The aim is to find the strain along [11-20] under uniaxial stress that brings the mean nearest-neighbour distance of ZrTiN2 (R-3m) to 2.183 Å, within a tolerance of 0.001 Å. The calculations are carried out with PBE in VASP 6.6.1. It should be recorded that runs were possible at -3.6, -2.4, -1.2 and 0 % and at no other settings.

The initial run at 0 % returned 2.194 Å. It is known that stretching a crystal usually moves its atoms apart. As the present value is too high, the search moved to −1.2 %, which gave 2.184 Å. The target is thus met within the tolerance, and the search concludes.